The task was to find which of 10 gallium-doped crystals has a substitution energy of 1.554 eV, within 0.040 eV. The substitution energy was calculated for one candidate at a time with SevenNet-l3i5 in SevenNet 0.13.0. Previously calculated changes in volume per atom of the candidates are listed below.

```
candidate	crystal structure	defect	change in volume (%)
AlCu	C2/m	Ga-doped, cell of 30 atoms	0.2
PtIr7	C2/m	Ga-doped, cell of 32 atoms	-0.2
ZnCd3Te4	P-43m	Ga-doped, cell of 32 atoms	0.3
AlInSbAs	R3m	Ga-doped, cell of 28 atoms	-0.2
NiSi2	fluorite	Ga-doped, cell of 24 atoms	0.5
SiGeSn2O8	Cmmm	Ga-doped, cell of 48 atoms	0.1
FeCo3B4	Pm	Ga-doped, cell of 32 atoms	2.1
ThRh2Si2	I4/mmm	Ga-doped, cell of 25 atoms	0.8
SiGe2Pb	P-4m2	Ga-doped, cell of 32 atoms	0.5
PbO2	Pa-3	Ga-doped, cell of 24 atoms	-3.0
```

Previous results for gallium-doped crystals had shown that a larger change in volume per atom was mostly accompanied by a higher substitution energy, and the next pick was based on this.

The initial candidate, Ga-doped SiGe2Pb, yielded a substitution energy of −0.091 eV. The value was below the target. Ga-doped FeCo3B4 followed, with a larger change in volume per atom of 2.1 %, and yielded 1.581 eV. This crystal satisfied the criterion, and the search was closed.